We're looking among 10 crystals of space group I-4 that contain oxygen for one with a band gap of 3.5 eV, give or take 0.1 eV. Each candidate is calculated with WC in Quantum ESPRESSO, one after the other. One thing to keep in mind: the structures were relaxed beforehand with a different method, PBEsol. For each candidate the mean atomic mass is already available, as listed below.

| candidate | mean atomic mass (u) |
|---|---|
| WMoPb2O8 | 68.5 |
| RbLaAu4O8 | 81.4 |
| SrCaAu4O8 | 74.5 |
| ZrHf2TiO8 | 52.0 |
| ZrHfGe2O8 | 45.2 |
| RbKTc2O8 | 37.2 |
| ZrHfTiGeO8 | 43.2 |
| ZrHfTiSiO8 | 39.5 |
| ZrHfTi2O8 | 41.1 |
| LiGeBO4 | 22.1 |

For crystals of space group I-4 that contain oxygen, the mean atomic mass and the band gap have mostly moved in opposite directions in earlier results: a higher mean atomic mass, a smaller band gap. That tells us where to look next.

Let's begin with WMoPb2O8. Its band gap is 2.7 eV. The result is below the target, so we pick a crystal with a lower mean atomic mass, namely ZrHf2TiO8 at 52.0 u, and get 3.4 eV. That meets the target of 3.5 eV within the tolerance, so this crystal is the answer. The search took two runs.